I wanted to find the pressure at which La2CoPdSi4 (Amm2) has a lattice parameter a of 6.482 Å (tolerance 0.010 Å), so I ran CP2K with PBEsol at several settings. I can't choose the setting freely. The runs can be done at 0, 4, 8 and 16 GPa and at no other values.

I started at 8 GPa and got 6.409 Å.
The value so far was too low. Since pressure usually shortens the lattice parameters, I knew which side to go to, and the next run at 4 GPa gave 6.476 Å.
Close enough to the target, so I stopped here.